Pressure required for a given minimum direct gap in H12C20S (P-1)

At which pressure does the minimum direct gap of H12C20S (P-1) reach 0.613 eV, within 0.010 eV? This is determined by calculations with LDA in GPAW 26.7.0. The crystal structures had been relaxed beforehand with rVV10. Runs are possible only at the following settings: 0, 1, 2 and 3 GPa.

At 0 GPa, 0.800 eV is obtained.
The first run was made at an end of the available range and gave a value that was too high, so only settings on one side remain. 2 GPa was run next and gave 0.606 eV.
This falls within the tolerance, so no further settings were tried.
For exactly 0.613 eV, interpolation between runs gives about 1.93 GPa.